Here is a search problem. For MoSe2 (2H-MoS2 type), at which biaxial strain in the plane normal to [001] does the minimum direct gap come to 1.1 eV within 0.1 eV? The runs use r2SCAN+rVV10 in the unnamed code. For this exercise, a calculation can be done at -3.43, -0.56, 0, +1.12 and +4.55 %, but not in between or beyond these values.

The first run, at 0 %, gives 1.5 eV. Too high so far. To see which way the value moves, we make a second run at -3.43 %, which gives 1.8 eV. Drawing a straight line through the last two points, we expect the target near +4.57 %. We run the closest setting, +4.55 %, and get 1.1 eV. The result falls within the tolerance, so the search is finished after three runs.